The question is: what strain along [001] under uniaxial stress brings the Fermi velocity of TaWAs2 (Pmm2) to 4.475 ×10⁵ m/s, to within 0.009 ×10⁵ m/s? The calculations use PBEsol in VASP. For this question, the set of allowed settings is fixed: -1.5, -1, -0.5 and 0 %.

The first setting tried is -1.5 %, which gives 4.592 ×10⁵ m/s. The result of the first run, made at the edge of the range of settings, was above the target. This leaves settings on one side only. Of these, -0.5 % is run next, with the result 4.477 ×10⁵ m/s. The value is close enough to the target of 4.475 ×10⁵ m/s, so no further run is needed.